The aim was to find the pressure at which the lattice parameter c of SnSbCl (P3m1) reached 5.1375 Å, within 0.0200 Å. This was determined by calculations with PBE+D3(BJ) in Quantum ESPRESSO. Only the settings 0, 2, 4 and 6 GPa were accessible to the calculations.

A first calculation was carried out at 0 GPa and gave 5.4962 Å. The current value was too high, and because pressure usually shortens the lattice parameters, the search turned to the side this implied. At 2 GPa the result was 5.3345 Å. A linear estimate put the target at approximately 4.4 GPa. The closest setting that could be used was 4 GPa, where the result was 5.2176 Å. From a linear estimate based on the last two runs, the target was expected at about 5.4 GPa. The next run, at 6 GPa, gave 5.1300 Å. This value satisfied the tolerance set for the target, and the search finished after four runs in total.